Volume per atom of ScSb (rock salt) as a function of share of Sb replaced by Bi

The task is to find the share of Sb replaced by Bi at which the volume per atom of ScSb (rock salt) reaches 24.4 Å³, within 0.1 Å³. PET-OMAD-S calculations in UPET 0.3.1 provide the answer. We can run calculations only at 0, 25, 50, 75 and 100 %.

The search begins at 50 %, which gives 25.3 Å³.

Too high. Since one point does not fix the direction, a second run at 75 % follows and yields 25.7 Å³.

The last step goes the wrong way, so the next run moves to the other side, 25 %. It gives 24.8 Å³.

A linear estimate from the last two results points to roughly 3 %, so the next run goes to 0 %, the closest available setting, and returns 24.4 Å³.

The result lies within the tolerance, which ends the search after four runs.